Target in-plane stress for Si (diamond) through adjustment of the biaxial strain in the (001) plane

For Si (diamond), we search for the biaxial strain in the (001) plane that brings the in-plane stress to 1.71 GPa within 0.20 GPa. Each run is a PBEsol calculation in Quantum ESPRESSO 7.5. We can run the calculation at -1, -0.5, +0.5 and +1 %, and at no other setting.

Our starting point is -0.5 %, which gives -0.86 GPa. The result so far is too low, and more stretching needs more tensile stress. On that basis the search continues with +0.5 %, which returns 0.83 GPa. Drawing a straight line through the last two results, we expect the target at about +1.02 %. The nearest setting we can use is +1 %, and it gives 1.64 GPa. This meets the target of 1.71 GPa within the tolerance, so no further runs are needed.